I went looking among 9 crystals that contain phosphorus for one with a mean nearest-neighbour distance of 2.526 Å (tolerance 0.030 Å), running VASP with PBEsol on one candidate after another.

I already had the mean atomic mass for all of them:

| candidate | structure | mean atomic mass (u) |
|---|---|---|
| Nb2Cd3P4 | P-43m | 71.9 |
| EuCd2SbP | P3m1 | 105.9 |
| In6As5P | P3m1 | 91.2 |
| Al2Ga5InSb2P6 | Pm | 59.2 |
| YScP2O8 | I-4m2 | 27.0 |
| Ga2In4Sb3P3 | C2 | 88.1 |
| InPO4 | Cmmm | 35.0 |
| Al5InP6 | P31m | 36.3 |
| Al6Sb2AsP3 | Pm | 47.8 |

From what we already know about crystals that contain phosphorus, a larger mean nearest-neighbour distance usually comes with a higher mean atomic mass. That guided the next pick. For Nb2Cd3P4, my first calculation, I got 2.488 Å. Too low. Next I took Ga2In4Sb3P3, whose mean atomic mass is higher (88.1 u), and got 2.509 Å. So this one fits, and I did not need to look further.